The task is to find the biaxial strain in the (0001) plane that brings the minimum direct gap of Li2TaNbS6 (R3) to 0.986 eV within 0.007 eV. I use PBE in the unnamed plane-wave code for each run. Runs are only possible at -2, -1, 0, +1 and +2 %.

A first run at 0 % yields 0.954 eV. This is too low, and one run does not tell me which way to go, so I try -2 %. It gives 0.885 eV. The straight line through the last two runs crosses the target at about +0.9 %. I therefore calculate at +1 %, the nearest setting, which yields 0.989 eV. This is within the tolerance, so the search ends here after three runs.